The task: find, among 11 nickel-doped crystals, a crystal whose maximum gap near the Fermi level is 1.72 eV, within 0.10 eV. Each candidate gets its own r2SCAN calculation in the unnamed plane-wave code.

Earlier calculations give the change in volume per atom of each candidate:

```
candidate   crystal structure                      defect  change in volume (%)
LiNbO3                    R-3  Ni-doped, cell of 40 atoms                 -0.67
SiN2                     Pa-3  Ni-doped, cell of 48 atoms                  0.30
SrHfTiPbO6               Pmm2  Ni-doped, cell of 40 atoms                 -3.83
Ga4CdO7                  C2/c  Ni-doped, cell of 24 atoms                 -0.02
LiSiBO4                   I-4  Ni-doped, cell of 35 atoms                  4.89
BaSi2                    Pnma  Ni-doped, cell of 24 atoms                 -1.29
BaSrTi2O6                 R3m  Ni-doped, cell of 40 atoms                 -1.62
SnS                      Pnma  Ni-doped, cell of 32 atoms                 -0.75
GaCuSe2                 I-42d  Ni-doped, cell of 40 atoms                 -0.76
AlN               zinc blende  Ni-doped, cell of 54 atoms                  0.21
PbSe                rock salt  Ni-doped, cell of 32 atoms                 -0.55
```

For nickel-doped crystals, earlier results link a larger change in volume per atom to a larger maximum gap near the Fermi level in most cases. We let this steer the search.

1. First we calculate Ni-doped PbSe, which gives a maximum gap near the Fermi level of 0.42 eV.
2. Too low. A larger change in volume per atom should help, so we try Ni-doped SiN2 (0.30 %) and get 3.50 eV.
3. We fit a straight line to the last two results and read off a change in volume per atom of about -0.19 %. Next is Ni-doped Ga4CdO7, whose change in volume per atom of -0.02 % is closest. It gives 1.44 eV.
4. We need a higher value, so we choose Ni-doped AlN, with a larger change in volume per atom of 0.21 %. Its result is 1.72 eV.

This is the crystal we are looking for, so the search stops here.